# Finding the biaxial strain in the (001) plane that gives GeN2 (Pa-3) the band gap we want

We want to find the biaxial strain in the (001) plane at which GeN2 (Pa-3) has a band gap of 3.01 eV, give or take 0.02 eV. To get there, we run r2SCAN+D3(BJ) in the unnamed code. Keep in mind that the choices are 0, +0.5, +1 and +1.5 %. We can't do a run at any other setting.

First try: +0.5 %, which gives 2.96 eV.

We're under the target. To see which way things go, we try +1 %, and that gives 2.86 eV.

The last change went the wrong way. On the other side, at 0 %, we get 3.07 eV.

So the search ends without a match. The settings 0 % and +0.5 % sit next to each other and bracket 3.01 eV, yet both miss the tolerance. The best we have is +0.5 % with 2.96 eV, and interpolating linearly puts the target at roughly +0.27 %.